Among 9 vanadium-doped crystals, we look for a substitution energy of -0.487 eV, within 0.080 eV. One candidate at a time, rVV10 calculations in the unnamed code give the substitution energy.

The following table gives the change in volume per atom of the candidates, taken from earlier calculations.

| candidate | crystal structure | defect | change in volume (%) |
|---|---|---|---|
| TaSe2 | P-6m2 | V-doped, cell of 36 atoms | -0.24 |
| ZrSnS4 | P-3m1 | V-doped, cell of 24 atoms | -2.76 |
| MoS2 | R3m | V-doped, cell of 36 atoms | -0.95 |
| WMoSe3S | Pmn2_1 | V-doped, cell of 24 atoms | -0.66 |
| W2TeSe3 | Imm2 | V-doped, cell of 24 atoms | -0.46 |
| TiS2 | CdI2 type | V-doped, cell of 27 atoms | -0.78 |
| TaMo4Se10 | P1 | V-doped, cell of 30 atoms | -0.19 |
| Ta2W2TeS7 | P3m1 | V-doped, cell of 48 atoms | -0.05 |
| MoTe2 | P6_3/mmc | V-doped, cell of 24 atoms | -0.53 |

For vanadium-doped crystals, earlier results link a larger change in volume per atom to a lower substitution energy in most cases, and we pick candidates accordingly.

The first candidate is V-doped ZrSnS4, and its substitution energy comes out as 2.884 eV. The result is too high. Next comes V-doped TaSe2, whose change in volume per atom is larger at -0.24 %, and it yields 0.273 eV. We need a lower result, so we take V-doped Ta2W2TeS7, with a larger change in volume per atom of -0.05 %. The calculation gives -0.436 eV. This is the crystal we look for, and no further candidates are needed.